Which of 12 point defects in crystals that contain copper has a substitution energy of -1.6 eV within 0.1 eV? Candidates are calculated one after the other with PBEsol in GPAW 26.7.0.

Values of change in volume per atom for each candidate, from earlier calculations, are listed below.

| candidate | crystal structure | defect | change in volume (%) |
|---|---|---|---|
| TiAlCu2 | Heusler | Zr-doped, cell of 32 atoms | 1.42 |
| InCuSe2 | I-42d | Hg-doped, cell of 32 atoms | 3.09 |
| Cu3SbS4 | I-42m | Si-doped, cell of 32 atoms | -2.76 |
| FeCu2SnS4 | Fmm2 | Bi-doped, cell of 32 atoms | 1.37 |
| Cu2ZnSnSe4 | I-42m | Ni-doped, cell of 32 atoms | -0.48 |
| GaCuSe2 | I-42d | Pb-doped, −1.6% biaxial strain in the (001) plane, cell of 32 atoms | 3.12 |
| ZrCuSi2 | P4/nmm | Li-doped, cell of 32 atoms | 0.13 |
| Al2Cu | P-3m1 | Li-doped, +2% biaxial strain in the (0001) plane, cell of 27 atoms | 0.74 |
| CdCu2SnSe4 | I-42m | Sb-doped, cell of 32 atoms | 0.62 |
| La2CuSi3 | P-6m2 | Ba-doped, cell of 24 atoms | 1.99 |
| Cu3AgI4 | P-43m | Cd-doped, cell of 32 atoms | 1.82 |
| Cu3Sn | P6_3/mmc | Ge-doped, cell of 24 atoms | -1.76 |

In earlier results for point defects in crystals that contain copper, change in volume per atom and substitution energy mostly increase together. Candidates are chosen accordingly.

Ge-doped Cu3Sn is calculated first and gives 0.1 eV. The result exceeds the target. The next candidate has a smaller change in volume per atom: Si-doped Cu3SbS4 (-2.76 %), which gives -1.7 eV. The crystal therefore matches the target, and no further candidates are needed.